Among 14 crystals of three elements, one was sought whose formation energy came to -1.1597 eV/atom, to within 0.1000 eV/atom. The candidates were calculated one by one with MACE-MPA-0, using MACE.

Previous calculations supplied the mean nearest-neighbour distance of all candidates, which are set out in the following table.

```
candidate  structure  mean nearest-neighbour distance (Å)
LiAu7O4         C2/m                                2.011
LaAlO3           R3m                                1.979
Y5Al3O12         P-1                                1.999
Mg2AuAs      Heusler                                2.912
Zn3CdTe4        P3m1                                2.710
ZrV3N4          Cmmm                                2.079
Sn5SeS4         Immm                                2.930
NaClO4      P4_2/nmc                                1.649
AlInO3           R32                                1.987
Zr5Se3S           Cm                                2.738
Ta3Nb3Pb2        R32                                2.746
Ga2CdO4       spinel                                2.055
Zn3Se2S        P-3m1                                2.624
InBO3           R-3c                                1.549
```

The selection was guided by earlier results for crystals of three elements, in which the formation energy was mostly higher where the mean nearest-neighbour distance was larger.

The first crystal calculated was LaAlO3. Its formation energy came out at -3.1822 eV/atom. The result fell short of the target, and a candidate with a larger mean nearest-neighbour distance was chosen, Ta3Nb3Pb2 at 2.746 Å. This gave 0.1605 eV/atom. The result exceeded the target, and a candidate with a smaller mean nearest-neighbour distance was chosen, ZrV3N4 at 2.079 Å. This gave -1.1423 eV/atom. This crystal was therefore the one sought, and the search ended after three runs.